### Finding the strain along [100] under uniaxial stress that gives Al2BP3 (I-4m2) a target volume per atom

The aim of this search is to find the strain along [100] under uniaxial stress at which the volume per atom of Al2BP3 (I-4m2) reaches 17.589 Å³, within 0.010 Å³. Each run is a PET-OMat-S calculation in UPET. No run can be made at settings other than -1, -0.5, 0, +0.5 and +1 %.

At +1 %, the first calculation gives 17.682 Å³. A result that is too high can be corrected with a known relation, namely that stretching a crystal usually gives it more volume. Following it, the search continues at +0.5 %, which gives 17.632 Å³. A linear estimate from the last two results places the target near +0.07 %. The next run is therefore at 0 %, the closest setting available, and it gives 17.584 Å³. With 17.584 Å³ at 0 %, the target is met, and the search ends after three runs.